**Finding the biaxial strain in the (0001) plane at which Al3P2N (P3m1) reaches a target band gap**

For Al3P2N (P3m1), which biaxial strain in the (0001) plane brings the band gap to 1.521 eV, within 0.020 eV? We calculate it with B3LYP, using Quantum ESPRESSO 7.5. The crystal structures were relaxed beforehand with PBE, a different method from the one used here. The available runs are at -3, -1.5, 0, +1.5 and +3 % only.

We start at 0 % and get 1.461 eV. Too low, and with a single point the direction is unclear. A second run at +1.5 % gives 1.533 eV. That is inside the tolerance. No further runs are needed. An interpolation between the runs puts the exact target, 1.521 eV, near +1.25 %.